To find the pressure at which BePb4Se4S (I4mm) has a volume per atom of 25.8 Å³ (within 0.1 Å³), I ran a series of rev-vdW-DF2 calculations with Quantum ESPRESSO. Runs are only possible at 0, 1.5, 3 and 4.5 GPa, so the answer has to come from one of those settings.

The search begins at 0 GPa, which gives 26.8 Å³. The value so far is too high, and since pressure lowers the volume per atom, the next setting to try is 1.5 GPa, which gives 25.8 Å³. The result is within the tolerance, which ends the search after two runs.